TaC (rock salt): finding the strain along [111] under uniaxial stress that gives a chosen mean nearest-neighbour distance

We seek the strain along [111] under uniaxial stress at which the mean nearest-neighbour distance of TaC (rock salt) comes to 2.212 Å, within 0.001 Å. Each run is a calculation with PBEsol in ABINIT 10.8.3. Runs are possible at -3, -2, -1 and 0 % and at no other setting.

Starting at 0 %, we obtain 2.221 Å. The current value is too high. Since stretching a crystal usually moves its atoms apart, the setting should move accordingly. The next run uses -1 %. Its value is 2.218 Å.

A straight line through the last two runs reaches the target at about -3.0 %. The nearest available setting is -3 %, and it gives 2.212 Å. At -3 %, the value of 2.212 Å lies within the tolerance. The search ends after three runs.